## Selecting from crystals of space group P-3m1 by their minimum direct gaps

Calculations with PBE, carried out in VASP 6.6.1 for one candidate after another, are used to find which of 12 crystals of space group P-3m1 has a minimum direct gap of 3.746 eV within 0.100 eV.

Each candidate has a formation energy known from earlier calculations. These values appear in the following table.

```
candidate   formation energy (eV/atom)
GaIn2N3                           0.26
SiGeO4                           −2.11
SrZn2As2                         −0.66
AlGa2N3                          −0.38
CsNaI2                           −1.47
Cs2HfWCl6                        −1.30
GeSn2Te3                         −0.21
Na3Bi2PS6                        −0.59
K3IBr2                           −1.75
Ag3Br2Cl                         −0.40
CaZn2N2                          −0.38
Sr3ZrSn2O9                       −2.56
```

Previous results for crystals of space group P-3m1 indicate that a higher formation energy mostly comes with a smaller minimum direct gap. Candidates are chosen with this in mind.

We begin with CsNaI2, which gives 3.536 eV.

The result lies below the target. The next candidate therefore has a lower formation energy, namely K3IBr2 at −1.75 eV/atom, and gives 3.684 eV.

Since this falls within the tolerance, the search is complete and this crystal is the answer.